This page records a search among 11 films with (010) faces for a density of states near the Fermi level of 0.42 states/eV per atom (tolerance 0.03 states/eV per atom). Calculations were done one by one with PBEsol in Quantum ESPRESSO.

I collected the mean nearest-neighbour distance of the candidates from earlier calculations in this table:

\begin{tabular}{lrrr}
\hline
candidate & crystal structure & film & mean nearest-neighbour distance (Å) \\
\hline
Zr4CN3(010) & C2/m & 8.1 Å & 2.181 \\
NiCu5(010) & Cmmm & 5.3 Å & 2.462 \\
TiPt2Ge3(010) & – & 12 Å, Ti at the surface & 2.470 \\
Zr2Ti2NbN5(010) & Immm & 6.6 Å & 2.113 \\
LaAu(010) & Cmcm & 5.7 Å & 3.034 \\
NiPtSi2(010) & Pmc2\_1 & 17.4 Å & 2.316 \\
Ti3CN2(010) & C2/c & 13.5 Å & 2.060 \\
ZrHf3N4(010) & C2/m & 4.8 Å & 2.192 \\
TaW3(010) & Cmmm & 4.5 Å & 2.601 \\
Zr2NbCN2(010) & Imm2 & 6.8 Å & 2.185 \\
Sr2CuO3(010) & Immm & 5.9 Å & 2.098 \\
\hline
\end{tabular}

I chose the next candidate using a trend from earlier results for films with (010) faces: where the mean nearest-neighbour distance is larger, the density of states near the Fermi level is mostly higher as well. The search starts at Zr2Ti2NbN5(010), whose density of states near the Fermi level is 0.37 states/eV per atom. That is too low, so next is a crystal with a larger mean nearest-neighbour distance: Zr4CN3(010), with 2.181 Å. It gives 0.41 states/eV per atom. This crystal fits the target within the tolerance, and I stopped the search after two runs.